Calculations with PBEsol in the unnamed code were used to find the isotropic strain at which TiB2 (P6/mmm) has a volume per atom of 9.1 Å³, within 0.1 Å³. Calculations are available only at -1.32, -1.04, -0.86, 0, +2.66 and +4.99 %.

The starting point was 0 %, which gave 8.4 Å³. So far the result is too low. It is known that a stretched lattice has more volume per atom. The search therefore moves to +4.99 %. There the value is 9.7 Å³.

From the last two runs, a linear estimate puts the target at about +2.69 %. The run at the nearest setting, +2.66 %, yielded 9.1 Å³. This lies within the tolerance of the target value. No further runs are needed.